Search over strain along [001] under uniaxial stress for a target volume per atom in Ba2ScTaO6 (P4/mmm)

Using SIESTA 5.4.2 with LDA, we locate the strain along [001] under uniaxial stress at which Ba2ScTaO6 (P4/mmm) reaches a volume per atom of 13.349 Å³ to within 0.006 Å³. The available settings are limited to -1.5, -1, -0.5 and 0 %.

The search begins at 0 %, which gives 13.471 Å³.

So far the result is too high. From physics, stretching a crystal usually gives it more volume. This points to -1 %, and the run gives 13.387 Å³.

The last two runs define a straight line that meets the target at about -1.45 %. We therefore calculate at -1.5 %, the nearest option, which gives 13.347 Å³.

The search therefore ends after three runs, since the result falls within the tolerance.